Target: a band gap of 1.669 eV for SiSe2 (Ibam), within 0.004 eV, to be reached by adjusting the biaxial strain in the (100) plane. Runs use PBEsol+D3(BJ) in GPAW. The crystal structures had been relaxed with r2SCAN+D3(BJ) before these calculations. Possible settings: -1.5, 0, +1.5 and +3 % only.

A first calculation at 0 % yields 1.646 eV. This falls short, and the right direction is not yet known. A second run at -1.5 % gives 1.613 eV.

A straight line through the last two runs reaches the target at about +1.0 %. The nearest available setting is +1.5 %, which gives 1.672 eV. Close enough to 1.669 eV, and the search stops here.

Table of these runs, chronological:

| strain (%) | band gap (eV) |
|---|---|
| 0 | 1.646 |
| -1.5 | 1.613 |
| 1.5 | 1.672 |